**Which biaxial strain in the (0001) plane brings AlInS3 (R3c) to the wanted band gap?**

We calculate the band gap of AlInS3 (R3c) with PBEsol in FLEUR at several values of the biaxial strain in the (0001) plane, and stop when it reaches 1.49 eV within 0.01 eV. At present the workflow accepts just the settings -1, 0, +1 and +2 %.

Our first run uses 0 % and returns 1.59 eV. We are above the target, but one result cannot show the direction. A second run at +2 % gives 1.37 eV. A straight line through the last two runs reaches the target at about +0.9 %. The nearest available setting is +1 %, and it gives 1.49 eV. This is within the tolerance, so the search ends.